Finding the pressure that gives AlCo (CsCl type) a chosen density

For AlCo (CsCl type), we search for the pressure that brings the density to 6.62 g/cm³ within 0.01 g/cm³. Each run is an r2SCAN calculation in VASP. The choice is limited to 0, 3, 6 and 9 GPa. Runs at other settings are not possible.

At 0 GPa, the first calculation gives 6.35 g/cm³. The result so far is too low, and pressure raises the density. On that basis the search continues with 3 GPa, which returns 6.45 g/cm³. From the last two runs, a linear estimate gives about 8.1 GPa. At 9 GPa, the nearest available setting, the result is 6.62 g/cm³. Since this is within the tolerance, we stop here.